The lattice parameter a of Sr2CeSnO6 (P4/mmm) should come to 5.879 Å, within 0.006 Å. The question is which pressure achieves this, and PET-OMat-S+D3(BJ) calculations in UPET 0.3.1 settle it. The calculations could be run only at 0, 3, 6 and 9 GPa.

The search begins at 0 GPa, which gives 5.994 Å. The value stands too high at this point. Because pressure usually shortens the lattice parameters, the right move is clear. The search goes to 6 GPa. There it finds 5.914 Å. Following a straight line through the last two points leads to about 8.6 GPa. The nearest setting on offer is 9 GPa, and it yields 5.880 Å. That is within the tolerance, so the search ends here.

The table that follows sums up the runs, from first to last.

```
pressure (GPa),a (Å)
0,5.994
6,5.914
9,5.880
```